**Searching crystals with the rock-salt structure for a target effective hole mass**

This search goes through 8 crystals with the rock-salt structure one at a time, calculating the effective hole mass with LDA in CP2K, until one reaches 0.58 mₑ within 0.02 mₑ. The band gap of each candidate is already known from earlier calculations:

| candidate | band gap (eV) |
|---|---|
| MgS | 2.5 |
| CaS | 2.1 |
| InF | 0.5 |
| NaCl | 5.0 |
| TlF | 1.6 |
| NaBr | 4.1 |
| CaO | 3.4 |
| CaTe | 1.3 |

Earlier results for crystals with the rock-salt structure suggest that the effective hole mass is mostly larger where the band gap is larger, and the search uses this as a guide. For NaBr, the first candidate, the effective hole mass is 0.89 mₑ. Too high. A smaller band gap should help, so CaS (2.1 eV) comes next, giving 0.45 mₑ. A linear estimate from the last two points suggests a band gap near 2.7 eV. The closest remaining candidate is MgS, at 2.5 eV, giving 0.49 mₑ. Linearly, the target should lie at a band gap of about 3.4 eV. The nearest remaining crystal is CaO (3.4 eV), which gives 0.78 mₑ. No crystal was found. On the evidence gathered and the rule steering the search, the band gap ought to lie between 2.5 eV and 3.4 eV, and no untried candidate has a band gap in that range. The best result was MgS's, at 0.49 mₑ.